The question was which of 8 crystals that contain silicon had a Fermi velocity of 10.76 ×10⁵ m/s, within 0.40 ×10⁵ m/s. It was answered by revPBE calculations in PySCF 2.15.1, one candidate after another. The crystal structures had been relaxed with PBEsol before these calculations. The mean atomic mass was available for all candidates before the search and is shown in the following table.

| candidate | mean atomic mass (u) |
|---|---|
| CoSiGe (half-Heusler) | 53.22 |
| SiGe (I-4m2) | 50.36 |
| TaSi2 (I4/mmm) | 79.04 |
| CoMoSi (half-Heusler) | 60.99 |
| CoNiSi (half-Heusler) | 48.57 |
| SiGe (NiAs type) | 50.36 |
| SiC (WC type) | 20.05 |
| HfCoSi (half-Heusler) | 88.50 |

Among crystals that contain silicon, a higher mean atomic mass mostly went with a lower Fermi velocity in earlier results, and the search made use of this.

The first candidate was HfCoSi, with a Fermi velocity of 1.85 ×10⁵ m/s. This was too low, so a crystal with a lower mean atomic mass came next: CoNiSi, with a mean atomic mass of 48.57 u. It gave 2.61 ×10⁵ m/s. To raise the value, a lower mean atomic mass was needed. SiC, with a mean atomic mass of 20.05 u, came next and gave 10.84 ×10⁵ m/s. The search ended here, since this crystal was the one being looked for.